The task is to determine the share of Si replaced by Sn that brings the lattice parameter a of TiSi3O8 (P3m1) to 5.6777 Å within 0.0400 Å. All runs use r2SCAN in the unnamed code. The accessible settings are limited to 0, 33.3, 66.7 and 100 %.

Run 1 at 100 %: 6.1628 Å. Result of the first run, made at an extreme setting: too high. This leaves settings on one side only. 66.7 % is run next and gives 5.8661 Å.

A straight line through the last two runs reaches the target at about 46 %. The nearest available setting is 33.3 %, which gives 5.6568 Å. The result meets the target of 5.6777 Å within tolerance. The search ends after three runs.